The question addressed here is which strain along [0001] under uniaxial stress brings the density of states near the Fermi level of FeCoNi (P3m1) to 1.293 states/eV per atom, to within 0.006 states/eV per atom, and it is answered by a series of PBEsol calculations with VASP. Runs are available at -3, -1.5, 0, +1.5 and +3 % and at no other setting.

A first calculation at 0 % gives a value of 1.260 states/eV per atom. The result lies below the target. One run alone does not reveal the direction in which to move, so we try -1.5 % next and obtain 1.291 states/eV per atom. The search thus ends at -1.5 %, where the value of 1.291 states/eV per atom agrees with the target within the tolerance. It took two runs.